The task is to find, among 11 crystals of two elements, a crystal with an elastic constant C12 of 42.66 GPa, to within 1.00 GPa. Each candidate is calculated separately with r2SCAN+D3(BJ) in VASP. We start from values found in earlier calculations. The following table gives the volume per atom for each candidate.

```json
[
  {"candidate": "SnBr4 (P-43m)", "volume per atom (Å³)": 36.4},
  {"candidate": "SI2 (rutile)", "volume per atom (Å³)": 38.0},
  {"candidate": "TiSe2 (CdI2 type)", "volume per atom (Å³)": 21.8},
  {"candidate": "Ba2Si (antifluorite)", "volume per atom (Å³)": 42.4},
  {"candidate": "InSb (zinc blende)", "volume per atom (Å³)": 34.7},
  {"candidate": "WSe2 (P6_3/mmc)", "volume per atom (Å³)": 20.5},
  {"candidate": "MoSe2 (P6_3/mmc)", "volume per atom (Å³)": 20.5},
  {"candidate": "CdTe (zinc blende)", "volume per atom (Å³)": 34.7},
  {"candidate": "PbO2 (rutile)", "volume per atom (Å³)": 14.1},
  {"candidate": "TiS2 (CdI2 type)", "volume per atom (Å³)": 19.0},
  {"candidate": "AlSb (Pa-3)", "volume per atom (Å³)": 26.6}
]
```

Earlier results for crystals of two elements show that those with a larger volume per atom mostly have a lower elastic constant C12. We use this to guide the choice.

We begin with SI2. Its elastic constant C12 comes out as 12.42 GPa. Too low. To bring the value up, we move to a smaller volume per atom. The next candidate is AlSb with 26.6 Å³, and it gives 33.17 GPa. A straight line through the last two results puts the target at a volume per atom of about 21.4 Å³. Of the crystals left, TiSe2 comes nearest, with 21.8 Å³. It gives 27.04 GPa. With TiSe2 we moved away from the target, not toward it. The volume per atom is a guide, not a rule, so the search continues. We are below the target, so the next crystal should have a smaller volume per atom. WSe2 fits, with 20.5 Å³, and gives 42.48 GPa. This crystal meets the target of 42.66 GPa. The search took four runs.